The task is to determine the biaxial strain in the (001) plane at which the mean nearest-neighbour distance of Ti2CN (P4/mmm) reaches 2.1233 Å, within 0.0010 Å. This is addressed by calculations with PBEsol in VASP 6.6.1. Calculations are available only at the following settings: 0, +1, +2 and +3 %.

The first run, at +1 %, gives 2.1172 Å. This is below the target. As a single run does not show in which direction to move, a second run is made at +3 %. It gives 2.1003 Å. From a straight line through the previous two points, the target should be reached at roughly +0.3 %. The next run, at 0 %, gives 2.1231 Å. The result is close enough to the target, and the search stops after three runs.